Question: for which biaxial strain in the (001) plane is the density of VPtSiGe (Pm) equal to 9.455 g/cm³, within 0.030 g/cm³? I settle it with calculations at the rev-vdW-DF2 level in CP2K. For the calculations, I am limited to -3, -1.5, 0, +1.5 and +3 %.

A first run at +1.5 % yields 9.188 g/cm³. The result is too low. I know that stretching a crystal usually lowers its density, so the next setting is 0 %. It gives 9.326 g/cm³. A linear estimate from the last two runs puts the target at about -1.4 %. I use the nearest setting, -1.5 %, and obtain 9.469 g/cm³. That is close enough to the target of 9.455 g/cm³, and I stop.